# Finding the pressure at which Ni2SiGe (Heusler) reaches a chosen minimum optical phonon frequency

We want to find the pressure at which Ni2SiGe (Heusler) has a minimum optical phonon frequency of 157.60 cm⁻¹, within 2.00 cm⁻¹. The runs are done with r2SCAN, using VASP. It is worth stating the constraint explicitly: the only settings available for runs are 0, 4, 8 and 12 GPa.

The first calculation is done at 0 GPa. It gives 126.01 cm⁻¹. The first run used a setting at one end of the available range, and its value came out too low. Only settings on one side remain, so the next run uses 4 GPa. It gives 137.52 cm⁻¹. A linear estimate from the last two runs puts the target at roughly 11.0 GPa. The nearest setting is 12 GPa, which gives 156.47 cm⁻¹. That lies within the tolerance of the target, so the search ends here.

In order of execution, the runs discussed so far are summarised below.

| pressure (GPa) | min. optical phonon at Γ (cm⁻¹) |
|---|---|
| 0 | 126.01 |
| 4 | 137.52 |
| 12 | 156.47 |